We want to find the biaxial strain in the (0001) plane at which Al3Ga5Se8 (P3m1) has a strain normal to the plane of -0.61 %, give or take 0.10 %. To do so, we run calculations with r2SCAN+D3(BJ) in the unnamed code. Only the following settings can be computed: -2, -1, +1 and +2 %.

We begin at -2 %, which gives 1.07 %. The value so far is too high. Since a crystal that is stretched in a plane usually gets thinner across it, the next setting to try is -1 %, on the side this points to. It gives 0.53 %. A linear estimate from the last two runs puts the target near +1.1 %. The nearest setting we can use is +1 %, and it yields -0.56 %. The target of -0.61 % has now been reached closely enough, and the search finishes after three runs.